Matching a target density within crystals that contain copper

Sought is a crystal among 17 crystals that contain copper whose density lies within 0.40 g/cm³ of 15.16 g/cm³. Calculations use OFR2 in VASP 6.6.1, one candidate after another. Each candidate's mean atomic mass is listed here:

```
candidate    structure  mean atomic mass (u)
Cu2HgSiS4        I-42m                    61
CuAu         CsCl type                   130
Cu3SbSe4         I-42m                    79
AlCuSn            Ima2                    70
CuAgHgSiTe4        I-4                   114
Al4CuW          I4/mmm                    59
CuAg         CsCl type                    86
Cu2HgSiTe4       I-42m                   108
TiAl4Cu         I4/mmm                    37
CuPt            P4/mmm                   129
BeCu2GeTe4         I-4                    90
Ca2Cu2AsP        P-6m2                    52
ZnCu2GeSe4       I-42m                    73
VCu          CsCl type                    57
Ta2Cu3          I4/mmm                   111
Cu2HgSnTe4        Fmm2                   120
Cu3Ge           I4/mmm                    66
```

Since earlier results for crystals that contain copper mostly pair a higher mean atomic mass with a higher density, this trend directs the search.

For Ca2Cu2AsP, the first candidate, the calculation gives 4.63 g/cm³.

The result lies below the target, so CuAu, whose mean atomic mass is higher at 130 u, is tried. It gives 15.17 g/cm³.

This is the crystal that was looked for, so the search ends here.